Identification among crystals that contain magnesium of a crystal with a given minimum direct gap

Which of 13 crystals that contain magnesium has a minimum direct gap of 1.62 eV, to within 0.10 eV? Candidates are calculated one after another with WC in SIESTA.

The values of the mean atomic mass, known beforehand for all candidates, are given in the table below.

\begin{tabular}{lrr}
\hline
candidate & structure & mean atomic mass (u) \\
\hline
MgHgS2 & P-4m2 & 72.25 \\
MgTiO3 & R-3 & 24.03 \\
Mg3Zn5O8 & Pm & 32.99 \\
MgCdSe2 & P3m1 & 73.66 \\
Mg3Cd3Se2S4 & Cm & 58.03 \\
MgSnN2 & R-3m & 42.76 \\
Mg5Cd3S8 & P222 & 44.70 \\
Mg2ZrO4 & spinel & 29.12 \\
MgPb2Br6 & P-3m1 & 102.01 \\
MgS & P6\_3mc & 28.18 \\
MgZnO2 & P3m1 & 30.42 \\
Sr2MgB2Se6 & C2/m & 63.18 \\
Mg2ZnCdO4 & P3m1 & 36.30 \\
\hline
\end{tabular}

Previous results for crystals that contain magnesium suggest that the minimum direct gap is mostly smaller when the mean atomic mass is higher, and the candidates are chosen accordingly. The search begins with MgTiO3, for which the calculated minimum direct gap is 3.63 eV. That is too high, so the next candidate has a higher mean atomic mass: Sr2MgB2Se6, at 63.18 u. It gives 1.22 eV. The straight line defined by the last two results meets the target at a mean atomic mass of approximately 56.68 u. The next calculation is therefore for Mg3Cd3Se2S4, whose mean atomic mass of 58.03 u is the closest available, and it gives 0.66 eV. For Mg3Cd3Se2S4 the value moved in the wrong direction. This indicates that the mean atomic mass does not fully determine the result, and the search goes on. With the value too low, Mg2ZnCdO4 is chosen next for its lower mean atomic mass of 36.30 u. The calculation returns 0.88 eV. This lies below the target. With its lower mean atomic mass of 29.12 u, Mg2ZrO4 is calculated next and gives 4.69 eV. A linear estimate from the two most recent results places the target near a mean atomic mass of 34.91 u. The closest remaining candidate is Mg3Zn5O8 (32.99 u), which yields 1.59 eV. With this result inside the tolerance, the crystal sought has been found after six runs.